At what thickness of a hydrogen-capped film with (0001) faces does the ionisation energy of C (P6_3/mmc) reach 3.505 eV, to within 0.020 eV? We answer this with PBEsol calculations in ABINIT 10.8.3. Calculations are available only at 6.2, 10.4, 14.6 and 18.7 Å, so the answer has to be one of these settings.

The first run, at 14.6 Å, gives 3.116 eV. We are below the target, but one result is not enough to fix the direction. A run at 10.4 Å gives 3.230 eV. Moving in the same direction again, to 6.2 Å, gives 3.512 eV. That is close enough to 3.505 eV, and the search stops after three runs.